Our goal here: a lattice parameter a of 12.821 Å for In4BP5 (Cm), within 0.010 Å, by choosing the right share of In replaced by Al. All runs are done with GFN1-xTB in tblite 0.8.0. Calculations are limited to this set: 0, 50, 75 and 100 %.

Starting at 0 %, we obtain 13.262 Å. The first run, at the outermost setting, gave a value that is too high. With that, the search can only move in one direction. Next comes 75 %, with a result of 12.787 Å. Since the target falls between the runs at 0 % and 75 %, the next run is at 50 %, between the two. The result is 12.840 Å. Here the search runs out of settings. 12.821 Å lies between what 50 % and 75 % give, but both results are outside the tolerance. The nearer one comes from 50 %, with 12.840 Å. A straight line between the two results suggests about 59 % as the setting that would reach the target.